# Picking one of the crystals of three elements by its minimum direct gap

In this exercise we look among 13 crystals of three elements for one with a minimum direct gap of 3.125 eV, within 0.200 eV. The minimum direct gap is calculated for one candidate at a time with revPBE+D3(BJ) in VASP. The table below lists the formation energy of every candidate, taken from earlier calculations.

```
candidate	formation energy (eV/atom)
Al3Sb2As (Imm2)	-0.1043
Si2CO2 (I-4m2)	-1.5648
SrMg2F6 (P-3m1)	-3.4779
CaZn5O6 (P3m1)	-1.5541
MgZnO2 (R-3m)	-2.0596
SrCd2F6 (P-3m1)	-2.7066
Ge3Sn3N8 (R3)	0.1485
MgZnO2 (P3m1)	-2.0135
MgZn5O6 (P3m1)	-1.5648
Al2SbAs (R3m)	-0.1419
Al2TeSe (R3m)	-0.3838
LiHF2 (R-3m)	-2.2924
AgHF2 (R-3m)	-1.1701
```

For crystals of three elements, earlier results suggest that a higher formation energy mostly goes with a smaller minimum direct gap. This trend helps us decide which candidate to try next.

We begin the search with CaZn5O6, obtaining a minimum direct gap of 0.948 eV. That falls short of the target, so we move to SrCd2F6, which has a lower formation energy of −2.7066 eV/atom. The calculation gives 4.114 eV. From the last two results, a linear estimate gives a formation energy of roughly −2.3466 eV/atom. Among the candidates left, LiHF2 is nearest with −2.2924 eV/atom. The result is 8.624 eV. Against our expectation, the result for LiHF2 moved away from the target, a reminder that the formation energy is only a rough guide. The search continues. Because the value is above the target, we look for a higher formation energy and take Si2CO2 (−1.5648 eV/atom). Its result is 2.828 eV. Too low. A crystal with a lower formation energy should bring us closer, so we try MgZnO2 (P3m1) with −2.0135 eV/atom, which gives 1.858 eV. Contrary to the rule of thumb, MgZnO2 (P3m1) takes us further from the target. Clearly the formation energy does not decide everything, and the search goes on. Because the value is below the target, we look for a lower formation energy and take MgZnO2 (R-3m) (−2.0596 eV/atom). Its result is 3.009 eV. This matches the target of 3.125 eV, so the search stops after six runs.